The aim is to find, by calculation with Stillinger-Weber in LAMMPS 22 Jul 2025, the strain along [100] under uniaxial stress for which the transverse strain of Cd3Hg3Se2S4 (Cm) equals -0.24 % within 0.05 %. Calculations are available at -1.6, -0.8, +0.8 and +1.6 % and at no other settings.

The search opens with a run at +1.6 %, which gives -0.45 %. With the current result too low, the next step follows from the fact that a crystal that is stretched in one direction usually shrinks across it. That step is +0.8 %, and its value is -0.23 %.

The target of -0.24 % is thereby met within the tolerance, after two runs in all. If the runs are interpolated, the setting for exactly -0.24 % comes out at about +0.836 %.